## Si8Ge3Sn (P3m1): finding the biaxial strain in the (0001) plane that gives a chosen mean nearest-neighbour distance

We seek the biaxial strain in the (0001) plane at which the mean nearest-neighbour distance of Si8Ge3Sn (P3m1) comes to 2.415 Å, within 0.002 Å. Each run is a calculation with PBEsol in GPAW. Runs are possible at -2.4, -1.2, 0, +1.2 and +2.4 % and at no other setting.

At 0 %, the calculation yields 2.394 Å. The value so far is too low. It is known that stretching a crystal usually moves its atoms apart. The next setting is therefore +1.2 %, on the side this points to. It gives 2.407 Å. A straight line through the last two runs reaches the target at about +1.9 %. The nearest available setting is +2.4 %, and it gives 2.416 Å. This lies within the tolerance. The search ends here.